This part of the data set looks for a crystal among 15 crystals that contain zinc whose band gap is 0.82 eV, to within 0.09 eV. Candidates are calculated one after the other with PBEsol in the unnamed plane-wave code. The table below shows the mean nearest-neighbour distance of every candidate, as known from earlier calculations.

| candidate | mean nearest-neighbour distance (Å) |
|---|---|
| CaZn2P2 (P-3m1) | 2.50 |
| ZnBeS2 (Pmc2_1) | 2.15 |
| ZnTeH4N2 (P2_1) | 1.36 |
| MgZnSnO3 (P3m1) | 2.04 |
| Cu2ZnSnSe4 (I-4) | 2.42 |
| ZnCu2SiSe4 (I-4) | 2.35 |
| ZnCdC2N4 (P-3m1) | 1.49 |
| ZnAu2SnSe4 (Ama2) | 2.49 |
| Zn2Cd3O5 (I4/mmm) | 2.12 |
| Zn2CdSe3 (P6_3mc) | 2.47 |
| ZnSiO3 (Cm) | 1.74 |
| Zn2Cd3S5 (I4/mmm) | 2.58 |
| ZnGa2Se4 (I-4) | 2.43 |
| Zn3CdS3O (Amm2) | 2.20 |
| TiZn2 (cubic Laves) | 2.63 |

For crystals that contain zinc, earlier results show that the mean nearest-neighbour distance and the band gap mostly move in opposite directions, with a larger mean nearest-neighbour distance usually meaning a smaller band gap. This pattern guided which candidates were tried.

The search begins with Zn2Cd3O5, and the calculation gives 0.00 eV.

That result is too low, so the next candidate is a crystal with a smaller mean nearest-neighbour distance: ZnSiO3, whose mean nearest-neighbour distance is 1.74 Å. It gives 1.06 eV.

Being above the target, this calls for a larger mean nearest-neighbour distance. The next candidate is therefore MgZnSnO3, whose mean nearest-neighbour distance of 2.04 Å leads to 0.76 eV.

This crystal is the one that was looked for, and the search stopped here.